Target: a minimum direct gap of 4.1 eV, within 0.2 eV, among 10 crystals that contain tin. Each candidate is calculated in turn with r2SCAN in the unnamed code. The mean atomic mass of each candidate is already known and is listed below.

\begin{tabular}{lr}
\hline
candidate & mean atomic mass (u) \\
\hline
SrZr2SnO6 (P4/mmm) & 48.48 \\
BaZr2SnO6 (Pmm2) & 53.45 \\
Sn2Pb3Se5 (R-3m) & 125.39 \\
Sr2HfSnO6 (C2/m) & 56.84 \\
ZrTiSn2O6 (Pmm2) & 47.25 \\
CdAg2SnTe3S (Cc) & 107.71 \\
ZnSnS2 (P-4m2) & 62.05 \\
SiSnPb2O8 (Immm) & 57.43 \\
SnTe (R3m) & 123.16 \\
CaSnO3 (R-3) & 41.36 \\
\hline
\end{tabular}

The choice was guided by earlier results for crystals that contain tin: where the mean atomic mass is higher, the minimum direct gap is mostly smaller. The first candidate is ZrTiSn2O6, with a minimum direct gap of 1.8 eV. Too low. Next comes CaSnO3, whose mean atomic mass is lower (41.36 u). Result: 4.1 eV. The crystal sought has been found.